# Finding a crystal with a chosen volume per atom among crystals of space group P-6m2

In this example we had 10 crystals of space group P-6m2 and wanted to find one with a volume per atom of 26.57 Å³, within 0.70 Å³. We calculated the volume per atom with TPSS in VASP 6.6.1, one candidate at a time.

Before starting, we collected the known mean atomic mass of each candidate in a table.

| candidate | mean atomic mass (u) |
|---|---|
| TiNbAlC | 44.9 |
| ZrRuN2 | 55.1 |
| InAgSn2 | 115.0 |
| ZrTiN2 | 41.8 |
| Al6SiGe | 32.8 |
| Y4As2Se3 | 82.5 |
| NiRh5 | 95.5 |
| Sc5InN6 | 35.3 |
| BaCdPt | 148.3 |
| SiSn | 73.4 |

We used a trend seen in earlier results for crystals of space group P-6m2: those with a higher mean atomic mass mostly had a larger volume per atom. This guided which candidate we picked.

1. We began with TiNbAlC and obtained a volume per atom of 14.19 Å³.
2. This was too low, so next we chose a crystal with a higher mean atomic mass: InAgSn2, whose mean atomic mass is 115.0 u. It gave 26.09 Å³.

The value lay within the tolerance, so this crystal was the one, and the search was complete after two runs.